# Finding the thickness of a film with (001) faces for a target work function in In (bcc)

The goal is a work function of 4.13 eV for In (bcc), within 0.01 eV. The setting varied is the thickness of a film with (001) faces. Calculations use LDA+SOC in VASP. The crystal structures were relaxed beforehand with PBEsol. Only the settings 5.6, 7.4, 9.3 and 11.2 Å are available for runs.

Run one uses 9.3 Å. It yields 4.15 eV.

Since the value is too high, the setting has to change. Which way to change it is unknown after one run. The run at 5.6 Å gives 4.42 eV.

The last step increased the distance to the target. The next setting, 11.2 Å, lies on the other side. The calculation gives 4.13 eV.

This value lies within the tolerance. The search is complete after three runs.

Each run of the workflow has one row in the table below. The rows keep the order of the runs.

```json
[
  {"thickness (Å)": 9.3, "work function (eV)": 4.15},
  {"thickness (Å)": 5.6, "work function (eV)": 4.42},
  {"thickness (Å)": 11.2, "work function (eV)": 4.13}
]
```